The aim here is to find the biaxial strain in the (0001) plane at which SrCaNF (R3m) attains a mean nearest-neighbour distance of 2.517 Å, to within 0.001 Å. The mean nearest-neighbour distance is computed with PET-MAD-S 1.6 in UPET 0.3.1. It should be kept in mind that the calculations were restricted to -0.5, 0, +0.5 and +1 %.

Starting at 0 %, the result is 2.511 Å.

The current value is too low, and the physics offers a clear guide here: stretching a crystal usually moves its atoms apart. Following this, the search turns to +1 %, where the value is 2.525 Å.

A straight line through the last two runs reaches the target at about +0.43 %. The nearest available setting is +0.5 %, which gives 2.517 Å.

The value falls within the tolerance, and the search stops here, having used three runs.